# Matching a required minimum direct gap within crystals that contain aluminium

To find a minimum direct gap of 4.8 eV within 0.2 eV among 9 crystals that contain aluminium, the candidates are calculated one by one with r2SCAN in the unnamed plane-wave code.

For each candidate, the formation energy is known from earlier calculations and is given below.

\begin{tabular}{lrr}
\hline
candidate & structure & formation energy (eV/atom) \\
\hline
AlGa2Sb2As & C222\_1 & -0.322 \\
Sc4AlGaN6 & C2 & -1.656 \\
AlIn3As4 & P-43m & -0.444 \\
AlIn3N4 & P3m1 & -0.386 \\
LuAl2GaO6 & R3 & -3.049 \\
AlGa2In2As5 & R3m & -0.435 \\
LuScAl2O6 & P-3m1 & -3.544 \\
Zn3AlInO6 & R3m & -2.051 \\
SrHfAl2O6 & P4/mmm & -3.201 \\
\hline
\end{tabular}

For crystals that contain aluminium, earlier results indicate that the formation energy and the minimum direct gap mostly move in opposite directions: a higher formation energy tends to accompany a smaller value of minimum direct gap. The choice of candidates follows this.

The search starts with Zn3AlInO6, whose minimum direct gap comes out as 1.9 eV.

To raise the value, the next candidate is LuScAl2O6, with a lower formation energy of -3.544 eV/atom. Its result is 4.9 eV.

This is the crystal that was looked for, and the search ends.